For BeO (wurtzite), the pressure giving a maximum zone-centre phonon frequency without LO shift of 911 cm⁻¹ within 2 cm⁻¹ is located with PBEsol calculations in VASP 6.6.1. Runs are restricted to 0, 3, 6 and 12 GPa, and no other settings can be used.

The first run, at 6 GPa, gives 891 cm⁻¹. This is too low, and the direction is not yet known, so a second run is made at 3 GPa. It gives 881 cm⁻¹.

Linear estimation from the last two runs gives about 12.0 GPa. The run is made at 12 GPa, the closest available, with the result 910 cm⁻¹. The target of 911 cm⁻¹ is thus met within the tolerance, and the search is concluded after three runs.

A complete list of the runs, in chronological order, is given below.

| pressure (GPa) | max. phonon at Γ, no LO shift (cm⁻¹) |
|---|---|
| 6 | 891 |
| 3 | 881 |
| 12 | 910 |